Task: find which of 11 point defects in crystals that contain tellurium had a maximum gap near the Fermi level of 1.1 eV, within 0.1 eV. The maximum gap near the Fermi level was calculated with PBE in GPAW, one candidate at a time. The table below records the change in volume per atom of the candidates, taken from earlier calculations.

| candidate | crystal structure | defect | change in volume (%) |
|---|---|---|---|
| PbTe | rock salt | Ge-doped, cell of 32 atoms | −0.592 |
| Ge3TeSeS | Cm | Ag-doped, −1.5% biaxial strain in the (11-20) plane, cell of 24 atoms | −0.725 |
| Cd2TeS | P-4m2 | As-doped, cell of 32 atoms | −1.475 |
| Tl3SbTe3 | R3m | 8.33% Zn | 0.696 |
| CdTe | zinc blende | P-doped, cell of 32 atoms | −2.231 |
| GeSnTeSe | R3m | Br-doped, cell of 28 atoms | −0.433 |
| Zn2Cd3Te5 | Imm2 | 10% Cl | 2.267 |
| RbCuTe | P4/nmm | 12.5% Zn, +1% biaxial strain in the (001) plane | 0.182 |
| Ge2SnTe2Se | P3m1 | Sb-doped, cell of 24 atoms | 1.646 |
| ZnTe | zinc blende | 25% As | −6.146 |
| Mg6Te5Se | P3m1 | 20% Bi | 1.140 |

Among point defects in crystals that contain tellurium, a larger change in volume per atom had mostly gone with a smaller maximum gap near the Fermi level in earlier results. The search was steered by this.

1. The search began with As-doped Cd2TeS. Result: 0.4 eV.
2. Since the value was too low, the next candidate needed a smaller change in volume per atom. ZnTe with 25% As, at −6.146 %, was run and gave 1.1 eV.

The value fell within the tolerance, so the search ended with this crystal.